I now ask what share of Ga replaced by In brings the lattice parameter c of Ga2SbAs (P3m1) to 7.224 Å, allowing a tolerance of 0.010 Å. To find out, I carried out a series of PET-MAD-S 1.6 calculations in UPET. The available data are limited to the settings 0, 25, 50, 75 and 100 %.

I started the search at 75 %, where the value comes out as 7.259 Å. That is too high, but from one point alone I cannot tell which direction lowers it. I therefore tried 25 % and obtained 7.075 Å. The target thus lies between the results at 25 % and 75 %, so I tried 50 %, which lies between them. It gives 7.222 Å. With this result inside the tolerance, no further runs are needed. The search took three runs. If I interpolate between the runs, the value 7.224 Å itself corresponds to about 51.4 %.